# Search for the pressure at which InAs (zinc blende) reaches a target Poisson's ratio

Which pressure gives InAs (zinc blende) a Poisson's ratio of 0.3294, within 0.0030? This is determined with PBEsol in VASP 6.6.1. The settings open to calculation are 0, 1.5, 3 and 4.5 GPa, and no others.

At 0 GPa the result is 0.2941. Run one, at the limit of the range, gave too low a value, which leaves the settings on one side. Of these, 1.5 GPa is next and yields 0.3140.

Taking the last two runs as a straight line, the target falls at about 2.7 GPa. The closest setting available, 3 GPa, yields 0.3311. This is within the tolerance. The search is complete after three runs.